### Step by step: choosing the biaxial strain in its plane for a wanted mean nearest-neighbour distance in Bi4Te3Se3 (single layer)

The task was to find the biaxial strain in its plane that brought the mean nearest-neighbour distance of Bi4Te3Se3 (single layer) to 2.997 Å, within 0.001 Å. Each run was a MACE-MPA-0 calculation done in MACE. We could only run calculations at 0, +0.75, +1.5 and +2.25 %, so we limited the search to these settings.

As a starting point we chose 0 %. The result was 2.983 Å.

At this point the value was too low. We knew that stretching a crystal usually moves its atoms apart, so we chose +0.75 % as the next setting, on the side that this pointed to. It gave 2.988 Å.

Using a linear estimate from the last two runs, we expected the target at about +2.10 %. The run at +2.25 %, the nearest available setting, gave 2.997 Å.

The value lay within the tolerance, and the search was complete after three runs.